Using PBE+D3 in CP2K 2026.2, we look for a crystal with a mean nearest-neighbour distance of 2.43 Å, within 0.06 Å, among 13 crystals of space group P-62m. The candidates are calculated one by one. For every candidate, the mean atomic mass is known in advance. Here are the values:

```
candidate  mean atomic mass (u)
K5NaSe3                      51
K5LiSe3                      49
BaLiBi                      118
NaSrP                        47
AlB5P6                       22
K5CuSe3                      55
Li4Te6CO                     68
K5AgSe3                      60
AlB5As6                      44
PbBi5                       209
AlB5N6                       14
Ag4Te6CO                    102
Na4Te6CO                     74
```

We pick candidates with one trend in mind. In earlier results for crystals of space group P-62m, a higher mean atomic mass mostly came with a larger mean nearest-neighbour distance.

The first candidate is BaLiBi, and its mean nearest-neighbour distance comes out as 3.33 Å. Too high. Next is AlB5As6, whose mean atomic mass is lower, at 44 u. Its result is 2.00 Å. Drawing a straight line through the last two points, we expect the target at a mean atomic mass of about 68 u. We pick Li4Te6CO, whose mean atomic mass of 68 u is nearest, and get 2.39 Å. This is within the tolerance, so this crystal is the one we were looking for.